## Finding the pressure that gives SiGeO4 (Fmmm) a chosen minimum direct gap

At which pressure does the minimum direct gap of SiGeO4 (Fmmm) reach 4.3 eV, within 0.1 eV? Calculations with PBE in GPAW 26.7.0 answer this. Runs can be made at 0, 3, 6 and 12 GPa only.

At 6 GPa, the first result is 4.1 eV. This is too low. One run does not show which way to go. A second run is made at 3 GPa. It gives 3.8 eV.

The step went the wrong way. At 12 GPa, on the other side, the value is 4.3 eV. The value is within the tolerance of the target, so the search stopped.